Searching crystals of space group Imm2 for a chosen maximum zone-centre phonon frequency without LO shift

To find which of 10 crystals of space group Imm2 reached a maximum zone-centre phonon frequency without LO shift of 571.4 cm⁻¹, within 20.0 cm⁻¹, candidates were calculated singly with MACE-MPA-0 in MACE. For each candidate, the mean nearest-neighbour distance was known from previous calculations. These values are collected in the following table.

| candidate | mean nearest-neighbour distance (Å) |
|---|---|
| LaScAl2O6 | 1.9773 |
| Cd2SiH2O5 | 1.5162 |
| AlGaBP3 | 2.2105 |
| Nb2V2CN3 | 2.1237 |
| La2InSi2Pb | 2.8488 |
| Ba3In2Te3O3 | 2.5649 |
| Nb2Sn2Pb4O13 | 2.0990 |
| HfTi2TaO8 | 1.9914 |
| SiGe5Sn4 | 2.5694 |
| SrZrGa2Ag2 | 2.7654 |

The choice of candidates drew on a pattern seen earlier in crystals of space group Imm2: where the mean nearest-neighbour distance was larger, the maximum zone-centre phonon frequency without LO shift was mostly lower.

The calculation for LaScAl2O6, the first candidate, gave 726.0 cm⁻¹. Too high, and the search moved to a larger mean nearest-neighbour distance, choosing Nb2Sn2Pb4O13 (2.0990 Å), which gave 765.2 cm⁻¹. The value for Nb2Sn2Pb4O13 ended up further from the target, so the mean nearest-neighbour distance evidently did not settle everything. The search proceeded. Since the value was above the target, Nb2V2CN3 was tried next, with a larger mean nearest-neighbour distance of 2.1237 Å. The result was 578.3 cm⁻¹. This was the crystal in question, since its value lay within the tolerance of the target.